This section describes a search for the thickness of a film with (110) faces at which the calculated mean nearest-neighbour distance of Cr2Al (I4/mmm) equals 2.355 Å within 0.003 Å. All runs used SevenNet-l3i5 as implemented in SevenNet 0.13.0. Runs are available at 4.1, 6.2, 8.3 and 10.3 Å and at no other settings.

The initial setting of 6.2 Å results in 2.393 Å.

The value exceeds the target. To establish the direction of change, we ran a second calculation at 10.3 Å, which yields 2.423 Å.

This moves away from the target. Going in the opposite direction to 4.1 Å yields 2.356 Å.

This meets the target within the tolerance, and the search is therefore complete.

The table below lists all the calculations described above in the order in which they were carried out.

```
thickness (Å)  mean nearest-neighbour distance (Å)
6.2                                          2.393
10.3                                         2.423
4.1                                          2.356
```